**Selecting by transverse speed of sound among crystals of two elements**

My question here is which of 12 crystals of two elements reaches a transverse speed of sound of 7.4 km/s, with a tolerance of 0.2 km/s. I answered it by calculating candidates one after another with r2SCAN+D3(BJ)-ATM in the unnamed plane-wave code. For each candidate the mean atomic mass is already known. It is listed in the following table.

```json
[
  {"candidate": "InAs", "structure": "zinc blende", "mean atomic mass (u)": 95},
  {"candidate": "Al2O3", "structure": "R-3c", "mean atomic mass (u)": 20},
  {"candidate": "SnO2", "structure": "rutile", "mean atomic mass (u)": 50},
  {"candidate": "InSe", "structure": "rock salt", "mean atomic mass (u)": 97},
  {"candidate": "SiSn", "structure": "NiAs type", "mean atomic mass (u)": 73},
  {"candidate": "ZrC", "structure": "rock salt", "mean atomic mass (u)": 52},
  {"candidate": "SiO2", "structure": "rutile", "mean atomic mass (u)": 20},
  {"candidate": "InP", "structure": "zinc blende", "mean atomic mass (u)": 73},
  {"candidate": "SiSn", "structure": "wurtzite", "mean atomic mass (u)": 73},
  {"candidate": "InSb", "structure": "zinc blende", "mean atomic mass (u)": 118},
  {"candidate": "RuSe2", "structure": "Pa-3", "mean atomic mass (u)": 86},
  {"candidate": "SiSn", "structure": "rock salt", "mean atomic mass (u)": 73}
]
```

In earlier results for crystals of two elements, the mean atomic mass and the transverse speed of sound have mostly moved in opposite directions, a higher mean atomic mass going with a lower transverse speed of sound. I follow this trend in picking the next candidate. A first calculation, for InSb, gives 2.0 km/s. As the value is too low, I went on to SiO2, whose mean atomic mass of 20 u is lower. The calculation gives 7.3 km/s. I stop here, since this crystal meets the target of 7.4 km/s.